# Going through crystals of two elements to hit a chosen maximum zone-centre phonon frequency without LO shift

We're looking among 11 crystals of two elements for one with a maximum zone-centre phonon frequency without LO shift of 683 cm⁻¹, to within 20 cm⁻¹. We work through them one by one, using PBEsol in Quantum ESPRESSO 7.5.

Let's start from what we have: the mean nearest-neighbour distance of every candidate, known from earlier calculations.

| candidate | structure | mean nearest-neighbour distance (Å) |
|---|---|---|
| LaS | rock salt | 2.9031 |
| CoTe | NiAs type | 2.5898 |
| MgCu2 | cubic Laves | 2.5889 |
| TaO | Pm-3m | 2.0958 |
| ZnSe | rock salt | 2.6332 |
| GeO2 | P6_322 | 1.7382 |
| BeCo | CsCl type | 2.2207 |
| ScAu | CsCl type | 2.9043 |
| Rh2P | antifluorite | 2.3751 |
| BaSe2 | I4/mmm | 2.7089 |
| TiCu | CsCl type | 2.6290 |

In crystals of two elements, the trend from earlier results is that the maximum zone-centre phonon frequency without LO shift is mostly lower where the mean nearest-neighbour distance is larger. We'll let that guide the choice.

1. The first candidate is ZnSe, which gives 87 cm⁻¹.
2. This is too low. A crystal with a smaller mean nearest-neighbour distance is next. This is GeO2, with a mean nearest-neighbour distance of 1.7382 Å. It gives 1059 cm⁻¹.
3. A straight line through the last two results puts the target at a mean nearest-neighbour distance of about 2.0844 Å. The closest remaining candidate is TaO, at 2.0958 Å, and it gives 531 cm⁻¹.

If you put the results so far next to the rule that guided the search, the window for mean nearest-neighbour distance is 1.7382 Å to 2.0958 Å. That's where the crystal we're after should be. The trouble is that none of the remaining candidates lands there. Our nearest result is for TaO: 531 cm⁻¹.